Finding the biaxial strain in the (0001) plane that gives TiO2 (P3_221) a chosen band gap

I want to find the biaxial strain in the (0001) plane at which TiO2 (P3_221) has a band gap of 3.37 eV, within 0.01 eV. For this I use PBE in the unnamed plane-wave code. I can only run the calculation at 0, +0.8, +1.6 and +2.4 %, so I will restrict the search to these settings.

To start, I take +1.6 % and get 3.32 eV. That is too low, and a single run does not tell me which way to go, so I try +0.8 % next. This gives 3.35 eV. Drawing a straight line through the last two results, I expect the target near +0.27 %. I take the closest available setting, 0 %, and get 3.37 eV. The result lies within the tolerance of the target, so I am done after three runs.